**Dependence of the transverse strain of Ga5Sb4As (Imm2) on strain along [100] under uniaxial stress, with a search for a set value**

This section determines the strain along [100] under uniaxial stress at which the transverse strain of Ga5Sb4As (Imm2) reaches -0.346 %, within 0.040 %. The answer is obtained from PBE calculations in GPAW. The available runs are restricted to the settings -1.5, -0.75, +0.75 and +1.5 %.

The first run, at -1.5 %, gives 0.338 %. It is known that a crystal that is stretched in one direction usually shrinks across it. With the present value too high, the appropriate next setting is +0.75 %, and it gives -0.192 %. The last two results, joined by a straight line, reach the target at roughly +1.40 %. At +1.5 %, the nearest available setting, the result is -0.370 %. With this result the target of -0.346 % is met within the tolerance, and the search ends.